The aim here is to find the shear strain ε_xz at which WC (P-6m2) attains a shortest interatomic distance of 2.148 Å, to within 0.002 Å. The shortest interatomic distance is computed with LDA in the unnamed code. Calculations are available only at the following settings: 0, +0.29, +0.57, +0.86, +1.14, +1.43 and +1.71 %.

We begin at +1.14 %, where the calculation yields 2.159 Å. As the result is too high and the direction of change is not yet known, a second calculation at +0.86 % follows, giving 2.163 Å. From a linear estimate based on the last two runs, the target should lie near +1.91 %. A run at the nearest available setting, +1.71 %, gives 2.148 Å. That result is close enough to the target, so no further runs are needed. In total the search took three runs.

The following table summarizes each of the runs described above, in order of execution.

```
strain (%)  shortest distance (Å)
1.14                        2.159
0.86                        2.163
1.71                        2.148
```